We seek the thickness of a film with (11-20) faces that brings the ionisation energy of AlInAsP (P3m1) to 5.215 eV, within 0.020 eV, using PBE calculations in VASP. Runs can be made only at 4.1, 6.2, 8.2 and 10.3 Å.

At 4.1 Å, the first run gives 5.611 eV.

Since the first run already sat at an end of the range and came out too high, every remaining candidate lies on one side of it. Next: 6.2 Å. Result: 5.384 eV.

Right direction, too short. Next run at 8.2 Å: 5.362 eV.

The step helped but fell short. Going further, to 10.3 Å, gives 5.214 eV.

The result lies within the tolerance around the target 5.215 eV. The search stops after four runs.